At which biaxial strain in the (001) plane does the density of In7As3P3N (Imm2) come to 5.368 g/cm³, within 0.005 g/cm³? We settle this by calculations with PBEsol in VASP. Calculations are available only at the following settings: -0.75, 0, +0.75 and +1.5 %.

We begin at -0.75 % and obtain 5.459 g/cm³. The value so far is too high. Since stretching a crystal usually lowers its density, the next setting to try is +0.75 %, which gives 5.395 g/cm³. A linear estimate from the last two points puts the target near +1.38 %, so we run at +1.5 %, the closest setting, and obtain 5.365 g/cm³. With that, the target is met within the tolerance, and the search ends.